For GaBP2 (P3m1), the pressure is sought that brings the mean nearest-neighbour distance to 2.050 Å, within 0.002 Å, using WC calculations in Quantum ESPRESSO 7.5. The accessible settings are limited to 0, 1.5, 3 and 6 GPa.

At 0 GPa, the first run yields 2.079 Å. The value so far is too high. Since pressure usually brings the atoms closer together, the next run uses 3 GPa, which gives 2.063 Å. Drawing a straight line through the last two points puts the target near 5.4 GPa. At 6 GPa, the nearest available setting, the value is 2.049 Å. The value falls within the tolerance, and no further runs are needed.